### Biaxial strain in the (100) plane needed to reach a target density in MnCoNiPd (Pmm2)

The task is to find the biaxial strain in the (100) plane at which MnCoNiPd (Pmm2) has a density of 8.81 g/cm³, to within 0.01 g/cm³. The calculations use MACE-MPA-0 in MACE. For this question, results exist at 0, +0.75, +1.5 and +2.25 % only.

A first calculation at 0 % yields 8.97 g/cm³. The value so far is too high. Since stretching a crystal usually lowers its density, the next setting to try is +1.5 %, which gives 8.81 g/cm³. The value is within the tolerance, which completes the search after two runs.